The question addressed here is which biaxial strain in the (001) plane brings the in-plane stress of NbFeO4 (P2/c) to -6.264 GPa, to within 0.600 GPa, and it is answered by a series of PBEsol calculations with VASP 6.6.1. Within the present set of calculations, the setting can take only the values -2, -1, +1 and +2 %, and values in between are not accessible.

The first run, at +2 %, gives 5.418 GPa. As the current result is too high and more stretching needs more tensile stress, the search continues on the side this indicates, with +1 %. That run gives 2.843 GPa. Drawing a straight line through the two most recent results, we estimate that the target is reached near -2.5 %. We therefore run at -2 %, the closest available setting, and obtain -6.515 GPa. Since this falls inside the tolerance, the search ends, after three runs in total.